Here's a search through 9 crystals of space group P4/mmm for a Young's modulus of 198 GPa (tolerance 9 GPa). Each Young's modulus is a PET-OMat-S calculation in UPET, done one candidate at a time.

These are the volume per atom values from earlier calculations, one per candidate:

```
candidate  volume per atom (Å³)
Nb5Cr4W                   15.42
Co2IrRu                   12.39
Al3Ni2Rh                  12.56
AlInPt5                   16.68
CoIrSi4                   14.22
FeCo6Sb                   11.87
LuAlN2                    11.42
Ba2NbFeO6                 13.98
TaCu2Ru                   13.89
```

Among crystals of space group P4/mmm, the earlier data show volume per atom and Young's modulus mostly moving in opposite directions: a larger volume per atom usually means a lower Young's modulus. The choice of candidates follows that.

The first candidate is LuAlN2, and its Young's modulus comes out at 366 GPa. Too high. Moving to a larger volume per atom, the next candidate is CoIrSi4 (14.22 Å³), which gives 139 GPa. The linear estimate from the last two results is a volume per atom of about 13.49 Å³. TaCu2Ru comes closest among those left, with 13.89 Å³, and gives 185 GPa. Since the result is below the target, I picked a crystal with a smaller volume per atom, Al3Ni2Rh with 12.56 Å³, and got 203 GPa. This one meets the target of 198 GPa, so the search ends here after four runs.